# How to tune the volume per atom of Ni2PtSi2Ge (Pmm2) through the pressure

Our goal is a volume per atom of 12.0 Å³ for Ni2PtSi2Ge (Pmm2), within 0.1 Å³, and the setting we can change is the pressure. We find it by running PBEsol calculations in the unnamed code. Only the following settings are open to us for calculations: 0, 4, 8 and 16 GPa. Any answer must come from one of these.

The search starts at 0 GPa, where the result is 12.9 Å³. Let us use what we know from physics. The current value is too high, and pressure lowers the volume per atom. That points us toward 8 GPa, and the calculation gives 12.4 Å³. A straight line through the last two runs reaches the target at about 14.4 GPa. The nearest setting available is 16 GPa, and it gives 12.0 Å³. We have reached 12.0 Å³ within the tolerance, and the search ends here.